Finding the biaxial strain in the (010) plane that gives NaO (Immm) a chosen minimum optical phonon frequency

This search uses PBE in VASP to find the biaxial strain in the (010) plane at which NaO (Immm) reaches a minimum optical phonon frequency of 203.53 cm⁻¹ within 2.00 cm⁻¹. The calculations can only be run at the following settings: -3.6, -2.4, -1.2 and 0 %.

To start, we try 0 %, which gives 178.25 cm⁻¹.
We started at the edge of the range of settings. That result was too low, which left only the settings on one side as candidates. Of these, −1.2 % came next, with a result of 192.09 cm⁻¹.
The last two runs define a straight line, and it meets the target at about −2.2 %. Since −2.4 % is the nearest setting we can use, we run there and find 204.11 cm⁻¹.
That is close enough to the target of 203.53 cm⁻¹, and no further runs were needed. In total the search took three runs.